**Selection by longitudinal speed of sound within a set of crystals that contain zinc**

Among 12 crystals that contain zinc, the crystal with a longitudinal speed of sound of 6.373 km/s, within 0.080 km/s, was searched for by calculating candidates individually with rigid-ion Morse in LAMMPS. The mean atomic mass of every candidate is known in advance and is given in the following table.

| candidate | structure | mean atomic mass (u) |
|---|---|---|
| Mg4ZnNi3O8 | P-6m2 | 29.17 |
| ZnGe2O5 | Cmcm | 36.33 |
| CaZnSn2O6 | R3 | 43.89 |
| CaZn5O6 | R3 | 38.58 |
| Mg4Zn3O7 | C2/m | 28.95 |
| Mg4Zn3NiO8 | P3m1 | 30.00 |
| Mg2Zn2SiGeO8 | Imm2 | 29.15 |
| MgZnO2 | R-3m | 30.42 |
| Mg2Zn3O5 | I-4m2 | 32.47 |
| ZnGe2O5 | P-1 | 36.33 |
| Mg2Zn2Ge3SnO12 | R3 | 35.40 |
| Mg4Zn3O7 | Imm2 | 28.95 |

In previous work on crystals that contain zinc, crystals with a higher mean atomic mass were found for the most part to have a lower longitudinal speed of sound. This observation informed the order in which candidates were examined.

The search started with ZnGe2O5 (P-1), yielding 5.915 km/s.

Since the value was too low, Mg2Zn3O5 was calculated next, its mean atomic mass of 32.47 u being lower. The result was 6.366 km/s.

This crystal thus satisfies the target of 6.373 km/s and concludes the search.